### Looking through crystals of four elements for a given mean nearest-neighbour distance

The goal is a mean nearest-neighbour distance of 1.98 Å, with a tolerance of 0.04 Å, among 15 crystals of four elements. We work through them one by one with PBE+D3 calculations in CP2K 2026.2.

What we already know for every candidate is the mean atomic mass, listed here.

| candidate | mean atomic mass (u) |
|---|---|
| Al2Ga3Sb3P2 (Imm2) | 69 |
| SrSn2PbO6 (I-42m) | 63 |
| MgIn2GeO6 (R3) | 42 |
| Li2Mg2Pb2O5 (P-3m1) | 51 |
| NaGaH4O4 (P2/m) | 16 |
| Mg3Bi2S2Cl8 (C2/m) | 56 |
| AlGaAsP (R3m) | 51 |
| Bi4PClO4 (C2/m) | 97 |
| GaInBP3 (P3m1) | 48 |
| AlInCu2S4 (I-4) | 50 |
| Zn3CdSeS3 (Amm2) | 60 |
| ZnHgTeSe (R3m) | 118 |
| KCuAgI3 (Pmm2) | 99 |
| Bi3SbTe3Se3 (Cm) | 137 |
| BaLiB3S6 (Cc) | 34 |

So for crystals of four elements, the earlier results suggest a rule: when the mean atomic mass is higher, the mean nearest-neighbour distance is mostly larger too. We use that to pick candidates. The first candidate is Bi3SbTe3Se3, which gives 2.95 Å. Too high. We go to a lower mean atomic mass and take Zn3CdSeS3, whose mean atomic mass is 60 u. That gives 2.39 Å. Since that's too high, we look for a lower mean atomic mass. For BaLiB3S6 the mean atomic mass is 34 u, and the result is 1.99 Å. So this crystal is the match, and the search ends after three runs.